Calculations with SevenNet-0, run in SevenNet, were used to find the biaxial strain in the (0001) plane that brings the mean nearest-neighbour distance of MgZnO2 (R-3m) to 2.122 Å, allowing a deviation of 0.002 Å. Calculations for this entry are available only at -4.5, -3, -1.5 and 0 %.

At 0 %, the starting point, the calculation yields 2.137 Å. So far the result is too high. It is known that stretching a crystal usually moves its atoms apart, so −3 % is the natural next step, and it gives 2.108 Å.

A straight line through the last two runs reaches the target at about −1.6 %. The nearest available setting is −1.5 %, which gives 2.122 Å. This meets the target of 2.122 Å within the tolerance, and the search is complete.